Among 11 sheets that contain selenium, one is sought whose electron affinity lies within 0.06 eV of 4.28 eV. Candidates are calculated one after the other, using HSEsol in VASP 6.6.1. The crystal structures had been relaxed with PBE+D3(BJ) before these calculations. For each candidate, the band gap is known from earlier calculations. The values follow.

| candidate | form | band gap (eV) |
|---|---|---|
| PtSe2 | parallel, Se over a deeper Se | 0.6 |
| SnSe2 | 4 layers | 1.2 |
| In2SeS | 2 layers | 2.0 |
| WSe2 | single layer | 2.2 |
| WMoSe4 | 3 layers | 1.5 |
| BiSbTeSe2 | 2 layers | 0.8 |
| Sb2Se3 | single layer | 1.3 |
| MoSe2 | 3 layers | 1.4 |
| HfSeS | single layer | 1.4 |
| GeAsSe | single layer | 2.8 |
| Ga4TeSe3 | 2 layers | 1.9 |

Earlier data on sheets that contain selenium link the band gap to the electron affinity. A larger band gap there mostly means a smaller electron affinity. This directs the search.

First candidate: PtSe2, with an electron affinity of 4.62 eV. Too high. BiSbTeSe2 is chosen next for its larger band gap of 0.8 eV. The result is 4.82 eV. BiSbTeSe2 did not behave as the rule of thumb expects. Its result went further from the target. So the band gap alone does not decide. Being too high, this points towards a larger band gap. The candidate MoSe2, with a band gap of 1.4 eV, gives 4.03 eV. Linear estimate from the last two results: band gap of about 1.2 eV. Nearest remaining candidate: SnSe2, at 1.2 eV. Result: 5.25 eV. This is too high. A crystal with a larger band gap is next: Sb2Se3, with 1.3 eV. It gives 4.30 eV. This crystal is the match. The search took five runs.